Which of 12 crystals that contain arsenic has a Debye temperature of 157.50 K, within 6.00 K? The Debye temperature is calculated for one candidate at a time, with MACE-MPA-0+D3(BJ) in MACE 0.3.16. For all candidates, the mean atomic mass is known beforehand. The values are listed below.

| candidate | mean atomic mass (u) |
|---|---|
| Al4Ga2SbAs3P2 (P1) | 54.65 |
| Be2SiGeAs3P (P1) | 46.81 |
| Ga3SbAs2 (Pm) | 80.13 |
| GaIn4SbAs4 (Imm2) | 95.05 |
| Zn3In3AsP2Te3 (Cm) | 88.36 |
| Al3In2As4P (Imm2) | 64.12 |
| In5Sb2AsP2 (R3m) | 95.45 |
| AlGa5Sb4As2 (C2) | 84.37 |
| Al3In3Sb4As2 (Cm) | 88.52 |
| BiAsTe2 (P3m1) | 134.78 |
| Zn3In3As2PTe3 (Cm) | 92.02 |
| Sr2Ca2As2O (I4/mmm) | 60.18 |

Among crystals that contain arsenic, a higher mean atomic mass has mostly been found together with a lower Debye temperature in earlier results, and the selection was guided accordingly.

For the first candidate, Ga3SbAs2, a value of 266.68 K is found. Since the value is too high, a candidate with a higher mean atomic mass is chosen. BiAsTe2 (134.78 u) gives 157.56 K. BiAsTe2 gives 157.56 K and thus meets the target of 157.50 K, after two runs in total.